We search 9 crystals of space group C2/m for a maximum atomic spin moment of 3.8 μB. The tolerance is 0.1 μB. Candidates are calculated one after the other with PBE in the unnamed code.

For each candidate, the density of states at the Fermi level is known from earlier calculations. The values are as follows.

```
candidate  DOS at the Fermi level (states/eV per atom)
Mn3NiTe4                                          0.47
Mn3CoTe4                                          0.52
Mn5Al2Ga3                                         0.49
Ni5Pt                                             1.65
Cd4Co3                                            0.58
Mn3CrTe4                                          0.46
Al2Ga3Fe5                                         0.88
Fe4Ni                                             0.85
Cr2NiTe4                                          0.62
```

The choice follows a trend from earlier results for crystals of space group C2/m: where the density of states at the Fermi level is higher, the maximum atomic spin moment is mostly smaller.

First, Mn3CrTe4: the maximum atomic spin moment is 4.0 μB. This is too high, so a crystal with a higher density of states at the Fermi level is next: Mn3CoTe4, with 0.52 states/eV per atom. It gives 3.8 μB. This crystal matches the target of 3.8 μB. No further candidates are needed.